At which share of Mg replaced by Zn does the lattice parameter c of Mg2SeS (I-42d) reach 11.5465 Å, within 0.0300 Å? To answer this I ran calculations with PBEsol in the unnamed code. The calculations can only be carried out at 0, 25, 50, 75 and 100 %, so the answer is limited to these settings.

I began at 75 %, which gave 11.1153 Å. The result is too low, but a single run cannot indicate the direction. A second run at 25 % gave 11.4024 Å.

Since the last step helped but did not go far enough, I continued to 0 %, which gave 11.5620 Å. As this is within the tolerance, no further runs were needed. The search took three runs in total. Between the runs, exactly 11.5465 Å would lie at about 2.4 %, by interpolation.